This search goes through 11 crystals of space group C2 that contain oxygen, calculating the density of each in turn with PBEsol in Quantum ESPRESSO 7.5, until one reaches 6.3 g/cm³ within 0.2 g/cm³. Known values of mean atomic mass for the candidates are as follows.

<table>
<tr><th>candidate</th><th>mean atomic mass (u)</th></tr>
<tr><td>HfTiSi6O16</td><td>27</td></tr>
<tr><td>CsRb3O4</td><td>57</td></tr>
<tr><td>In3Cu5O4</td><td>61</td></tr>
<tr><td>HfWO5</td><td>63</td></tr>
<tr><td>Li7Mn4RhO12</td><td>23</td></tr>
<tr><td>Pb2CO6</td><td>58</td></tr>
<tr><td>Si6GeSnO16</td><td>26</td></tr>
<tr><td>Li7Mn4IrO12</td><td>27</td></tr>
<tr><td>K2GePbO4</td><td>53</td></tr>
<tr><td>Cs2GePbO4</td><td>76</td></tr>
<tr><td>Li7Mn4CoO12</td><td>22</td></tr>
</table>

Guiding the choice is a trend from earlier results for crystals of space group C2 that contain oxygen: those with a higher mean atomic mass mostly have a higher density. For HfWO5, the first candidate, the density is 8.7 g/cm³. Since the result exceeds the target, HfTiSi6O16 follows, with a lower mean atomic mass of 27 u, and yields 2.6 g/cm³. From the last two results, a straight line points to a mean atomic mass near 49 u. Running K2GePbO4, at 53 u, gives 5.0 g/cm³. Drawing a straight line through the last two points suggests a mean atomic mass of roughly 67 u, so In3Cu5O4 (61 u) is next. It gives 6.4 g/cm³. This is the crystal that was looked for. It meets 6.3 g/cm³, and the search needed four runs.